# Search over the pressure for a target band gap in Ga2AsP (R3m)

We determine the pressure at which the band gap of Ga2AsP (R3m) reaches 0.99 eV within 0.01 eV, using PBEsol calculations in VASP. Calculations are available only at the following settings: 0, 0.5, 1, 1.5 and 2 GPa.

The search starts at 0 GPa, giving 0.95 eV. An extreme setting was tried first. Its result was too low, which leaves only the settings on one side of it. Of these, 1 GPa is run next and gives 1.03 eV.

Taking the last two results as linear gives about 0.50 GPa for the target. The nearest available setting is 0.5 GPa, with 0.99 eV. As this is within tolerance of the target value, no further runs are needed.

The runs, in chronological order, are summarized in the following table.

| pressure (GPa) | band gap (eV) |
|---|---|
| 0 | 0.95 |
| 1 | 1.03 |
| 0.5 | 0.99 |